We wish to identify which of 10 crystals of space group R3m that contain nitrogen comes within 0.05 eV of a band gap of 1.92 eV. Each candidate is calculated separately in VASP 6.6.1 with LAK. The geometry of each crystal was fixed in advance by a relaxation with PBE.

To guide the search we use the mean atomic mass, which is known for each candidate and shown in the following table.

| candidate | mean atomic mass (u) |
|---|---|
| Al2Ga2As3N | 54.0 |
| Y2Sc2AlN5 | 36.5 |
| HfTi3CN3 | 47.0 |
| YSc4Al2N7 | 30.1 |
| GaInAsN | 68.4 |
| Y2Sc2GaN5 | 40.7 |
| Al4InN5 | 29.3 |
| Y2Sc2InN5 | 45.3 |
| ZrNbCN | 52.5 |
| In4As3N | 87.3 |

Among crystals of space group R3m that contain nitrogen, a higher mean atomic mass has mostly gone together with a smaller band gap in earlier results. This helps us decide which candidate to try next.

1. We begin with ZrNbCN. Its band gap comes out as 0.00 eV.
2. Because this is too low, the next run is for YSc4Al2N7, a crystal with a lower mean atomic mass (30.1 u). It yields 0.70 eV.
3. The result lies below the target. We therefore turn to Al4InN5, which has a lower mean atomic mass of 29.3 u, and obtain 1.95 eV.

With this result we have found the crystal we were looking for, and no further candidates need to be examined.